The candidates are 9 crystals that contain arsenic. The goal is a maximum zone-centre phonon frequency without LO shift of 288.9 cm⁻¹, within 20.0 cm⁻¹. Each candidate is calculated separately with MACE-MPA-0 in MACE.

The following table lists the mean atomic mass of the candidates, which is already known.

\begin{tabular}{lr}
\hline
candidate & mean atomic mass (u) \\
\hline
Al4AsPO3 (P-6m2) & 29.1 \\
GaIn5Sb3As3 (Cm) & 102.8 \\
Al3AsP2 (P3m1) & 36.3 \\
AlGa2As3 (Cm) & 65.2 \\
GaSbAsP (R3m) & 74.3 \\
Ba2CaAs2 (Cmc2\_1) & 92.9 \\
NaLiFe2As2 (P4mm) & 48.6 \\
Ca2Si2AsP2Cl3 (Cm) & 38.0 \\
Li2BiAsO6 (R3) & 39.4 \\
\hline
\end{tabular}

Earlier results cover crystals that contain arsenic. They show that a higher mean atomic mass mostly comes with a lower maximum zone-centre phonon frequency without LO shift. The workflow uses this to pick candidates.

The search starts with Ba2CaAs2. The result is 197.6 cm⁻¹.

The target is higher than this result. The next choice is GaSbAsP, whose mean atomic mass is lower, at 74.3 u. It gives 298.6 cm⁻¹.

This crystal is the one that was looked for. The search ends here.